### Crystals of four elements: a search by minimum direct gap

Which of these 12 crystals of four elements has a minimum direct gap of 0.261 eV, within 0.060 eV? We calculate the minimum direct gap for one candidate at a time, using r2SCAN+SOC in VASP 6.6.1. Before these calculations, the crystal structures had been relaxed with a different method, PBE. Here is the mean atomic mass of each candidate, which is already known:

```
candidate   structure  mean atomic mass (u)
NaAsSeS           R3m                  52.2
Rb2Mg2BiSb       P4mm                  91.7
Si4GePbN8         I-4                  36.0
NaBiSeS           R3m                  85.8
NaPSeS            R3m                  41.2
Sn5Te2SeS2       I4mm                  99.2
Ba3ZrSn2O9     P4/mmm                  59.0
K2Mg2BiSb        P4mm                  76.3
MgPbSeS           R3m                  85.6
GaInCdO4          R3m                  51.6
Cs2Mg2BiSb       P4mm                 107.5
HfSi4GeN8         I-4                  34.0
```

We can use a trend seen in earlier results for crystals of four elements. Those with a higher mean atomic mass mostly have a smaller minimum direct gap, which tells us where to look. First we calculate NaPSeS and get a minimum direct gap of 1.352 eV. Too high. So we look for a higher mean atomic mass and choose K2Mg2BiSb, at 76.3 u. Its result is 0.906 eV. We are above the target, which points to a higher mean atomic mass. The next candidate is Sn5Te2SeS2, with a mean atomic mass of 99.2 u, and it gives 0.297 eV. So the answer is Sn5Te2SeS2, with a value of 0.297 eV. That took three runs in all.